We want to find, among 12 films with (11-20) faces, a crystal with an ionisation energy of 3.52 eV, allowing 0.08 eV either way. The ionisation energy is calculated one candidate after another with LAK in VASP. The calculations were done on structures relaxed beforehand with a separate method, PBEsol. The table below lists, for each candidate, the band gap obtained in earlier calculations.

```
candidate         crystal structure                   film  band gap (eV)
BaAgBi(11-20)              P6_3/mmc                  9.8 Å           0.41
Cd2SeS(11-20)                  P3m1                  4.2 Å           2.69
LiInTe2(11-20)                 P3m1                  9.0 Å           1.66
Cs2BrCl(11-20)                 R-3m                  5.0 Å           4.82
ZrSiC2(11-20)                   R3m                  9.9 Å           1.02
Pb2TeSe(11-20)                 R-3m                  8.9 Å           1.29
Na2YBiS4(11-20)                   –  8 Å, Y at the surface           3.15
GaInP2(11-20)                   R3m                  8.0 Å           1.82
CaMgTe2(11-20)                 P3m1                 11.8 Å           3.00
Mg2ZnCdS4(11-20)               R-3m                  9.2 Å           1.39
MgSnN2(11-20)                  P3m1                  6.8 Å           0.85
ScCuS2(11-20)                  P3m1                  9.3 Å           1.38
```

To guide the choice, we use what earlier results for films with (11-20) faces show, namely that a larger band gap usually comes with a higher ionisation energy. We start with Pb2TeSe(11-20), for which the calculation gives 4.85 eV. This is too high, so we turn to a crystal with a smaller band gap: BaAgBi(11-20), whose band gap is 0.41 eV. It gives 3.55 eV. This is the crystal we were looking for, and it took two runs to find it.